Sought here is the strain along [001] under uniaxial stress at which GaAs (zinc blende) attains a minimum direct gap of 0.14 eV, within 0.01 eV, as calculated with PBEsol in VASP 6.6.1. Only the following settings are available for the runs: 0, +1.5, +3 and +4.5 %.

With the first setting, 0 %, the value is 0.43 eV. A value that is too high, from a first run at an extreme setting, leaves settings on one side only. Next in line was +1.5 %, which gave 0.34 eV.

A straight line through the last two runs reaches the target at about +4.8 %. The nearest available setting is +4.5 %, which gives 0.15 eV. This lies within the tolerance, and the search ends here.